Using PBEsol in VASP, we look for the biaxial strain in the (0001) plane at which the volume per atom of LiMgPt4 (P-6) equals 15.05 Å³ to within 0.03 Å³. Keep in mind that calculations are available only at 0, +1.2, +2.4 and +3.6 %, so the answer has to be one of these settings.

Starting at 0 %, we find 14.61 Å³. So far the result is too low. Recall that stretching a crystal usually gives it more volume. Following that, we try +2.4 % next and obtain 15.05 Å³. The result lies within the tolerance, and we are done.